## Search among crystals of space group I4mm that contain arsenic for a crystal with a set volume per atom

It is to be found which of 12 crystals of space group I4mm that contain arsenic reaches a volume per atom of 23.425 Å³ to within 0.200 Å³. For this, PET-MAD-S 1.6 calculations in UPET are run on one candidate at a time. The following table gives the mean atomic mass, already known, for each candidate.

<table>
<tr><th>candidate</th><th>mean atomic mass (u)</th></tr>
<tr><td>BaFe2AsP</td><td>70.98</td></tr>
<tr><td>AlGaInAs3</td><td>72.72</td></tr>
<tr><td>SrPd2GeAs</td><td>89.60</td></tr>
<tr><td>SrPd2AsP</td><td>81.27</td></tr>
<tr><td>SrPd2BiAs</td><td>116.87</td></tr>
<tr><td>BaCu2AsP</td><td>74.06</td></tr>
<tr><td>BaNi2AsP</td><td>72.12</td></tr>
<tr><td>GaIn2SbAs2</td><td>95.16</td></tr>
<tr><td>Cs4Ca4SbAs2P</td><td>82.88</td></tr>
<tr><td>BaRh2AsP</td><td>89.81</td></tr>
<tr><td>SrPd2SbAs</td><td>99.43</td></tr>
<tr><td>GeAs</td><td>73.78</td></tr>
</table>

Among crystals of space group I4mm that contain arsenic, a higher mean atomic mass has mostly been found together with a larger volume per atom in earlier results. The choice of the next candidate is guided by this.

A first calculation was made for BaRh2AsP, giving 20.717 Å³.

Since the result was too low, GaIn2SbAs2 was chosen next for its higher mean atomic mass of 95.16 u. A value of 23.537 Å³ was obtained.

This crystal is therefore taken to be the one sought, and the search is concluded after two runs.